We search for the share of Se replaced by Te that brings the band gap of Ga4Se3S (Cm) to 1.302 eV, within 0.030 eV, using r2SCAN+D3(BJ)-ATM calculations in the unnamed plane-wave code. The available settings are limited to 0, 33.3, 66.7 and 100 %.

Starting at 0 %, the result is 1.618 eV. With the value of the first run too high at the extreme setting, the search can proceed in one direction only. It continues with 66.7 %, giving 1.068 eV. A straight line through the two latest results meets the target near 38 %, so 33.3 % is run next. It gives 1.305 eV. This satisfies the target within tolerance, and the search ends.